Which of these 12 films with (11-20) faces that contain arsenic has an electron affinity of 4.7 eV, within 0.1 eV? The electron affinity is calculated for one candidate at a time with LDA in SIESTA 5.4.2. The structures come from an earlier relaxation with PBE.

Earlier calculations give the band gap for each candidate:

```
candidate	crystal structure	film	band gap (eV)
GaIn2Sb2As(11-20)	P3m1	4.5 Å	1.19
K4BeAsP(11-20)	R3m	11.3 Å	0.55
InAs(11-20)	wurtzite	6.5 Å	1.05
Al5As2P3(11-20)	R3m	7.9 Å	1.23
Ga5As4P(11-20)	R3m	8.1 Å	1.10
Li2Zn2AsP(11-20)	R3m	8.3 Å	1.20
Ga3SbAsP(11-20)	P3m1	6.2 Å	0.33
Al2GaAsP2(11-20)	P3m1	5.9 Å	0.38
Ga2AsP(11-20)	R3m	8.0 Å	1.14
Al3GaSb3As(11-20)	R3m	10.8 Å	0.58
GaIn2As3(11-20)	P3m1	6.4 Å	0.49
GaInAs2(11-20)	R3m	4.2 Å	1.56
```

Earlier results for films with (11-20) faces that contain arsenic show that those with a larger band gap mostly have a smaller electron affinity. We use this to choose the next candidate. We start with GaInAs2(11-20) and get 3.8 eV. That is too low, so next is a crystal with a smaller band gap. This is Ga2AsP(11-20), at 1.14 eV, and it gives 4.1 eV. The result is too low. We move to InAs(11-20), whose band gap is smaller at 1.05 eV, and get 4.3 eV. The last result sits below the target. Next comes Al3GaSb3As(11-20), with its smaller band gap of 0.58 eV, and it gives 4.3 eV. The value falls short, so we pick Al2GaAsP2(11-20), with a smaller band gap of 0.38 eV. Its result is 5.1 eV. By a linear estimate, the target needs a band gap of about 0.48 eV. Among the remaining crystals, GaIn2As3(11-20) is closest at 0.49 eV. Its result is 4.6 eV. That fits the target of 4.7 eV. The crystal is found after six runs.